This entry determines the strain along [001] under uniaxial stress at which ZrHfSe4 (I-4m2) attains a density of 5.91 g/cm³, within a tolerance of 0.02 g/cm³. The calculations use PBE and were run in CP2K. Only the settings -3, -1.5, 0, +1.5 and +3 % are accessible to calculation.

The search begins at +1.5 %, where the value obtained is 5.99 g/cm³. The value obtained so far is too high. Since stretching a crystal usually lowers its density, the next run is made at +3 %, which gives 5.91 g/cm³. It agrees with the target of 5.91 g/cm³ within the tolerance, which concludes the search.